## Searching among crystals of space group P6_422 for a target minimum direct gap

Using r2SCAN in VASP, we compute the minimum direct gap of 11 crystals of space group P6_422 one by one until a candidate reaches 3.98 eV within 0.20 eV. For each candidate, the mean nearest-neighbour distance is known from earlier calculations, as the following table shows.

```
candidate  mean nearest-neighbour distance (Å)
CrSi2                                     2.45
TiO2                                      1.81
CO2                                       1.39
WSi2                                      2.56
MoSi2                                     2.56
ZnTe                                      2.69
SnO2                                      1.93
SiO2                                      1.61
MgTe                                      2.83
GeO2                                      1.73
AlPO4                                     1.55
```

The choice of candidates follows a trend seen in earlier results for crystals of space group P6_422. In these, a larger mean nearest-neighbour distance usually comes with a smaller minimum direct gap.

The search begins with CrSi2, which yields 0.79 eV.

Since the result is too low, the next candidate has a smaller mean nearest-neighbour distance. GeO2 (1.73 Å) gives 3.99 eV.

The value matches the target of 3.98 eV within the tolerance, so this crystal ends the search after two runs.